This search runs through 9 crystals of space group I-4 that contain sulfur one by one. It stops at an effective electron mass of 0.28 mₑ, within 0.01 mₑ. All calculations use r2SCAN in the unnamed code. Earlier calculations supply the band gap for each candidate. The table below gives them.

```json
[
  {"candidate": "Na2AlGaS4", "band gap (eV)": 3.797},
  {"candidate": "LiAgB2S4", "band gap (eV)": 2.368},
  {"candidate": "K2GaInS4", "band gap (eV)": 2.736},
  {"candidate": "LiIn2AgS4", "band gap (eV)": 1.746},
  {"candidate": "LiCdAgSiS4", "band gap (eV)": 2.157},
  {"candidate": "Li2GaInS4", "band gap (eV)": 3.099},
  {"candidate": "Na2GaInS4", "band gap (eV)": 2.837},
  {"candidate": "NaGaSnS4", "band gap (eV)": 2.893},
  {"candidate": "Ga4SiGeS2", "band gap (eV)": 1.533}
]
```

Among crystals of space group I-4 that contain sulfur, a larger band gap mostly goes with a larger effective electron mass. Earlier results show this. The choice of candidate follows it.

Candidate one is K2GaInS4. Result: 0.37 mₑ.

The result is too high. Next is LiCdAgSiS4, with a smaller band gap (2.157 eV). It gives 0.28 mₑ.

This crystal meets the target of 0.28 mₑ. The search stops.